### Control of the effective hole mass of WSeS (P-6m2) by way of the biaxial strain in the (0001) plane

The task is to determine the biaxial strain in the (0001) plane that brings the effective hole mass of WSeS (P-6m2) to 0.63 mₑ ± 0.02 mₑ, by calculations with LDA in SIESTA 5.4.2. Prior to the calculations, each structure was relaxed using PBE+D3(BJ). No setting other than -2.4, -1.2, 0, +1.2 and +2.4 % is available for a run.

The first run, at 0 %, gives 0.77 mₑ. The value is above the target, but the direction of change is not yet known. At +2.4 %, a second run gives 0.64 mₑ. This is within the tolerance, and the search ends.